# Selection of crystals of space group P4/mmm by volume per atom

The question addressed here is which of 10 crystals of space group P4/mmm has a volume per atom of 10.927 Å³, within 0.400 Å³. The volume per atom is calculated for one candidate at a time with r2SCAN+SOC in the unnamed plane-wave code. The following table lists the candidates together with their mean atomic mass, which is already known.

\begin{tabular}{lr}
\hline
candidate & mean atomic mass (u) \\
\hline
AgPd2Sn & 109.9 \\
PbBi & 208.1 \\
Zr3HfO8 & 48.3 \\
ZrZn4As2N2 & 59.0 \\
NbAl6W & 54.8 \\
Ti3Cu2W & 75.8 \\
CdPtTeSe & 128.5 \\
CdHgTeS & 118.2 \\
Y3Zn2Ag & 84.2 \\
InMo3 & 100.7 \\
\hline
\end{tabular}

Earlier results for crystals of space group P4/mmm show that those with a higher mean atomic mass mostly have a larger volume per atom, and this tendency guides the choice of candidates.

1. For AgPd2Sn, the first candidate, the volume per atom is found to be 16.868 Å³.
2. Since the value exceeds the target, the search turns to a crystal with a lower mean atomic mass, namely NbAl6W (54.8 u). The result is 15.309 Å³.
3. The value lies above the target. The next candidate is therefore Zr3HfO8, with a lower mean atomic mass of 48.3 u, and its calculation yields 10.932 Å³.

With this value the search is complete, as this crystal meets the requirement.